# Screening crystals of 5 elements for a given band gap

Which of 11 crystals of 5 elements has a band gap of 4.9 eV, within 0.2 eV? The band gap is calculated with r2SCAN in GPAW 26.7.0, one candidate at a time.

For all candidates, the mean atomic mass is known in advance. It is given below.

```
candidate	structure	mean atomic mass (u)
Hg2GeSnBi3P	P1	156.3
ZrHfSiGeO8	P2	41.5
Sn2Pb4Te4SeS	Cm	140.6
Cu4Hg2GeSnSe8	Amm2	92.4
SrNiWPbO6	F-43m	63.3
MgZnSiGeO6	Cc	28.6
ZnCdHg2SeS3	Pmm2	94.3
KLaZrHfO6	I-4	54.4
TiNbAl3IrRu4	Amm2	81.8
Si3Ge2SnPb2C4	P1	67.6
CsRbPdIBr5	Imm2	94.6
```

Among crystals of 5 elements, earlier results link a higher mean atomic mass to a smaller band gap in most cases. This guides the search. The search begins with KLaZrHfO6, which gives a band gap of 4.4 eV. The value falls short of the target. A lower mean atomic mass is called for. ZrHfSiGeO8 has 41.5 u and gives 4.8 eV. This is the crystal that was sought.